This entry records a search among 12 crystals that contain iodine for one with a bulk modulus of 22.3 GPa, within 1.0 GPa. Candidates are calculated one after another with PBEsol, using VASP.

Previously calculated values of the formation energy are as follows for each candidate.

```
candidate      structure  formation energy (eV/atom)
CuI          zinc blende                     −0.2867
NaIO4             I4_1/a                     −0.7701
CsRbIBr           I4/mmm                     −1.7493
Cs2Pb2I3Br3         Cmmm                     −1.2881
AgAuI2               R3m                     −0.1910
K3NaI4             Pm-3m                     −1.5496
Cs2IBr           Heusler                     −1.7848
Rb2IBrO6             R3m                     −0.9321
Cs3I2Br           P4/mmm                     −1.7615
Rb2IBr            P4/mmm                     −1.7340
K2PtI4            P4/mmm                     −1.0489
CsI            rock salt                     −1.6994
```

For crystals that contain iodine, previous results suggest that the bulk modulus is mostly higher when the formation energy is higher, and the candidates are chosen with this in mind.

CuI is tried first and gives 49.4 GPa. Since this lies above the target, the next candidate is K3NaI4, with a lower formation energy of −1.5496 eV/atom. It gives 13.0 GPa. Drawing a straight line through the two latest results gives a formation energy of about −1.2269 eV/atom. Cs2Pb2I3Br3, with −1.2881 eV/atom, is the nearest of those remaining and gives 17.9 GPa. On a linear estimate, the target corresponds to a formation energy near −1.0533 eV/atom. Among the remaining crystals K2PtI4 is closest, at −1.0489 eV/atom, and its result is 9.9 GPa. K2PtI4 goes against the expected trend, moving the result away from the target. Other factors besides the formation energy must matter. As the result is too low, the search moves to a higher formation energy, choosing NaIO4 (−0.7701 eV/atom). This gives 31.4 GPa. A straight line through the last two results puts the target at a formation energy of about −0.8881 eV/atom. Of the candidates left, Rb2IBrO6 comes nearest (−0.9321 eV/atom), and it gives 22.6 GPa. With this result the crystal sought has been found, and the search ends.